I wanted one of 14 crystals that contain carbon with a minimum direct gap of 2.9 eV, within 0.2 eV. The candidates were calculated one by one with PBE in GPAW. Earlier calculations give the following mean nearest-neighbour distance for the candidates:

| candidate | structure | mean nearest-neighbour distance (Å) |
|---|---|---|
| Si2GeCO8 | P3 | 1.5381 |
| Si3CO8 | Fmm2 | 1.5182 |
| MgB2C2 | P-3m1 | 1.7911 |
| CO2 | I-4m2 | 1.4015 |
| BaCNClO | P2_1/m | 1.9252 |
| Cs4PbTeC | R3m | 3.2579 |
| BaC2 | C2/c | 1.8326 |
| Al2CS | R3m | 2.0467 |
| HfSiC2 | R3m | 1.9805 |
| AlAgB4C4 | P2/m | 1.6856 |
| HfTi2Si3C6 | Cm | 1.9535 |
| SiC | zinc blende | 1.8994 |
| TiSi2C3 | I-4m2 | 1.9296 |
| Na2PdC2 | P-3m1 | 1.9671 |

For crystals that contain carbon, earlier results suggest that those with a larger mean nearest-neighbour distance mostly have a smaller minimum direct gap. That helps narrow down which candidate to try.

First up: Al2CS, with a minimum direct gap of 1.8 eV. Too low means going to a smaller mean nearest-neighbour distance. For BaC2 (mean nearest-neighbour distance 1.8326 Å) the result is 2.2 eV. A straight-line fit to the last two points suggests a mean nearest-neighbour distance of about 1.4579 Å. That makes CO2 (1.4015 Å) the best remaining pick, and it comes out at 8.0 eV. Going by a straight line through the last two results, the target sits at roughly 1.7806 Å in mean nearest-neighbour distance. Next is MgB2C2 (1.7911 Å), the closest match left, at 2.8 eV. This crystal fits 2.9 eV, which means the search is over after four runs.